Looking for the right effective electron mass among crystals that contain tantalum

In this exercise, we search 8 crystals that contain tantalum for one with an effective electron mass of 0.86 mₑ, to within 0.06 mₑ. Each candidate is calculated separately with AM05 in SIESTA. All calculations start from structures relaxed beforehand with r2SCAN.

For each candidate, the band gap is known from earlier calculations, as shown in the table.

| candidate | structure | band gap (eV) |
|---|---|---|
| SrTa2Bi2O9 | I4/mmm | 2.03 |
| Sr2TaInO6 | P4/mmm | 0.83 |
| LiLaTa2O7 | I-4m2 | 2.17 |
| LuTaO4 | P2/c | 4.00 |
| LaLuTaNbO8 | P2 | 3.45 |
| TaSbO5 | I4mm | 1.81 |
| Ba3SrTa2O9 | P6_3/mmc | 3.81 |
| Ta2S5 | C2/c | 0.34 |

We pick candidates with one trend in mind. In earlier results for crystals that contain tantalum, a larger band gap mostly came with a larger effective electron mass.

First we calculate Ta2S5 and obtain 0.23 mₑ.

The value is too low, so we choose TaSbO5, which has a larger band gap of 1.81 eV. The calculation gives 0.94 mₑ.

Too high. Next is Sr2TaInO6, whose band gap is smaller, at 0.83 eV. Its result is 0.43 mₑ.

This is where the search stops without a match. Going by the results so far and the rule we used to pick candidates, the crystal we want should have a band gap between 0.83 eV and 1.81 eV. None of the untried candidates falls in that window. The closest we got was TaSbO5, with 0.94 mₑ.